## Adjusting share of Cu replaced by Ag to reach a target lattice parameter a in Cu2GeS3 (Imm2)

For Cu2GeS3 (Imm2), we look for the share of Cu replaced by Ag that gives a lattice parameter a of 6.5153 Å within 0.0300 Å. The lattice parameter a is calculated with PBEsol, using VASP 6.6.1. Runs can be done at 0, 25, 50, 75 and 100 %, and at no other setting.

At 50 %, the first run gives 6.6753 Å. The result is too high, and one point does not give a direction. A second run at 0 % gives 6.4239 Å. A linear estimate from the last two runs puts the target near 18 %. We use the closest available setting, 25 %. It gives 6.5327 Å. The value is close enough to the target of 6.5153 Å, so no further run is needed.